Calculations with PBE in VASP determine at which pressure the lattice parameter b of Na2LiAg2F5 (Imm2) reaches 4.583 Å, to within 0.010 Å. No setting other than 0, 3, 6, 9 and 12 GPa can be run.

A first calculation at 0 GPa returns 4.825 Å. So far the result is too high. Because pressure usually shortens the lattice parameters, the search moves to 6 GPa. The result there is 4.686 Å. That moved toward the target but fell short, so the search continues to 12 GPa, which gives 4.582 Å. This matches the target within the tolerance. The search ends here, after three runs.

The complete list of runs, in the sequence they were carried out, is given here.

\begin{tabular}{lr}
\hline
pressure (GPa) & b (Å) \\
\hline
0 & 4.825 \\
6 & 4.686 \\
12 & 4.582 \\
\hline
\end{tabular}